At which biaxial strain in the (110) plane does the strain normal to the plane of MgZrOs2C4 (P4mm) come to −2.2 %, within 0.2 %? Calculations with CHGNet 0.3.0, run in the chgnet package, are used to find out. The settings open to calculation are limited to -2, -1, +1 and +2 %.

At −2 %, the first calculation gives 2.5 %.

At this stage the result is too high. It is known that a crystal that is stretched in a plane usually gets thinner across it, so the search moved to −1 %, which gave 1.2 %.

A straight line through the last two runs reaches the target at about +1.6 %. The nearest available setting is +2 %, which gives −2.1 %.

This meets the target within the tolerance, so the search is complete after three runs.

The table below gives every run, in chronological order.

```
strain (%)  normal strain (%)
−2                        2.5
−1                        1.2
2                        −2.1
```